A step-by-step screen of crystals of three elements for a wanted effective electron mass

In this example we have 13 crystals of three elements and want to find one whose effective electron mass is 0.442 mₑ, within 0.020 mₑ. The effective electron mass is calculated for one candidate at a time, using mTASK in VASP. The structures used here were not relaxed with the same method but had been relaxed beforehand with HSE06.

The minimum direct gap of each candidate is already known from earlier calculations, and the table below lists it.

```
candidate         structure  minimum direct gap (eV)
KTaO3      cubic perovskite                      3.9
CuScO2                 R-3m                      3.2
NaScO2                 R-3m                      5.5
TaAgO3     cubic perovskite                      3.1
Ag2SiTe3             Cmc2_1                      1.5
LiScO2                 R-3m                      6.6
Ba3SnO4                Amm2                      3.7
ScAgO2                 R-3m                      4.1
Hf2CN4                P-3m1                      3.7
AlCuO2                 R-3m                      3.4
BaTiO3                 Amm2                      3.9
SrSnO3                 Imma                      3.4
CdSiP2                I-42d                      2.3
```

Earlier work on crystals of three elements shows a trend that helps here, since a larger minimum direct gap tends to come with a larger effective electron mass. Following this trend, we can pick the next candidate more sensibly.

We begin with AlCuO2, whose effective electron mass comes out as 0.726 mₑ.

Since the result is too high, the next candidate should have a smaller minimum direct gap. CdSiP2, at 2.3 eV, gives 0.348 mₑ.

Estimate by straight line: minimum direct gap ≈ 2.6 eV. Next TaAgO3 (3.1 eV): 0.439 mₑ.

This crystal therefore meets the target of 0.442 mₑ within the tolerance, and the search stops after three runs.